We have 13 crystals that contain magnesium to choose from. We want one with a bulk modulus of 143.17 GPa, give or take 3.00 GPa. Each candidate is calculated in turn with MACE-MPA-0 in MACE 0.3.16. We already know the formation energy of each candidate from earlier calculations:

```
candidate    structure  formation energy (eV/atom)
Li4MgCdO4         C2/m                      -1.852
Mg2Cu3O5          Imm2                      -1.404
Mg3Cd4O7           R3m                      -1.781
MgHfO3            C2/m                      -3.306
Mg3Zn3Cd2O8       P3m1                      -1.883
MgHfO3            Cmce                      -3.286
MgBi2O6         Pmn2_1                      -1.313
Mg3Zn4O7           R3m                      -2.074
Mg2SiSnP4          I-4                      -0.394
MgZn4SeS4          R3m                      -0.905
Mg2Co2N         P4/mmm                       0.006
Mg4ZrHfO8         C2/m                      -3.117
Mg3Cd5SeS7        P3m1                      -0.927
```

Among crystals that contain magnesium, a higher formation energy mostly goes with a lower bulk modulus, according to earlier results. That helps us pick the next candidate. We begin with Mg3Zn4O7 and get 123.72 GPa. This is too low, so we go to a crystal with a lower formation energy. That is Mg4ZrHfO8, with -3.117 eV/atom. Its result is 141.88 GPa. This is the crystal we were looking for.